To find the strain along [001] under uniaxial stress that gives Sc5In2N7 (I4/mmm) a mean nearest-neighbour distance of 2.254 Å (within 0.001 Å), I ran VASP 6.6.1 with PBE at several settings. We can only run it at -1.5, -0.75, 0, +0.75 and +1.5 %.

At +0.75 %, the result was 2.259 Å. We are too high at this point. It is known that stretching a crystal usually moves its atoms apart. That points to 0 %, which gives 2.253 Å. This lies within the tolerance of the target. The search took two runs. Interpolating between runs, exactly 2.254 Å would be reached at about +0.125 %.